# Screening sheets that contain selenium by electron affinity

The question was which of 10 sheets that contain selenium has an electron affinity of 4.13 eV, within 0.06 eV. The electron affinity had to be calculated with r2SCAN+rVV10 in VASP for one candidate at a time.

As a starting point, here are the band gaps of the candidates from earlier calculations.

\begin{tabular}{lrr}
\hline
candidate & form & band gap (eV) \\
\hline
PtSnSe2S2 & 3 layers & 1.183 \\
PtSnSe4 & 3 layers & 0.668 \\
PtTeSe & single layer & 0.648 \\
Ge4TeSe3 & single layer & 1.323 \\
BiSbTeSe2 & 2 layers & 0.908 \\
GeSnSeS & single layer & 1.169 \\
Pb2TeSe & single layer & 1.175 \\
HfSe2 & single layer & 0.973 \\
Bi2Sb2Te4SeS & single layer & 0.930 \\
Sn2TeSe & 2 layers & 1.026 \\
\hline
\end{tabular}

The search was guided by a trend seen in earlier results for sheets that contain selenium, namely that a larger band gap mostly comes with a smaller electron affinity. I began with HfSe2, whose electron affinity came out as 4.93 eV. The result being too high, the next candidate was PtSnSe2S2, which has a larger band gap (1.183 eV). It gave 4.88 eV. Since this exceeds the target, I turned to a crystal with a larger band gap, namely Ge4TeSe3 (1.323 eV), and obtained 3.31 eV. I regret that the search ended without finding a crystal that meets the requirement. By the rule that guided it and by the results obtained, the band gap of the wanted crystal should fall between 1.183 eV and 1.323 eV. No untried candidate lies in that interval. Of all the crystals computed, PtSnSe2S2 came closest, with 4.88 eV.